The question is which of 10 crystals that contain vanadium has a density of states near the Fermi level of 0.72 states/eV per atom, within 0.05 states/eV per atom. I calculated the density of states near the Fermi level for one candidate at a time, with PBEsol in VASP. Each candidate's volume per atom is known from earlier calculations, as follows:

| candidate | structure | volume per atom (Å³) |
|---|---|---|
| Ti3V3GaGe | R3 | 14.300 |
| V2CrAu | P4/mmm | 13.506 |
| VWN2 | P3m1 | 11.090 |
| V2O5 | Cmmm | 11.303 |
| V2MnSi | Heusler | 12.048 |
| TaV2CN2 | P3m1 | 9.401 |
| Ti3VO6 | Pm | 10.424 |
| VTe2 | CdI2 type | 23.648 |
| VN | WC type | 8.357 |
| Ca3VAs2C | P-6m2 | 21.539 |

Earlier results tell us something about crystals that contain vanadium. When the volume per atom is larger, the density of states near the Fermi level is mostly higher too. I relied on that.

1. The first candidate is V2CrAu. Its density of states near the Fermi level comes out as 1.07 states/eV per atom.
2. The result is above the target. I moved to a crystal with a smaller volume per atom, TaV2CN2 with 9.401 Å³. It comes out at 0.51 states/eV per atom.
3. A straight line through the last two results puts the target at a volume per atom of about 10.940 Å³. VWN2 comes nearest among those left, at 11.090 Å³. It gives 0.68 states/eV per atom.

That matches the target of 0.72 states/eV per atom. The search ends with this crystal, after three runs.